The task is to find the biaxial strain in the (001) plane for which the mean nearest-neighbour distance of Zn3Cd2TeSe4 (Imm2) equals 2.505 Å, allowing 0.003 Å. Runs are done with Stillinger-Weber in LAMMPS. Calculations are limited to the settings -3, -1.5, 0, +1.5 and +3 %.

The first calculation, at 0 %, comes out at 2.532 Å. The result is too high, and stretching a crystal usually moves its atoms apart. Moved to -1.5 % accordingly, which gives 2.519 Å.

Drawing a straight line through the last two points puts the target near -3.1 %. The closest setting on offer is -3 %. Result: 2.506 Å. This is close enough to 2.505 Å, so the search ends here, after three runs.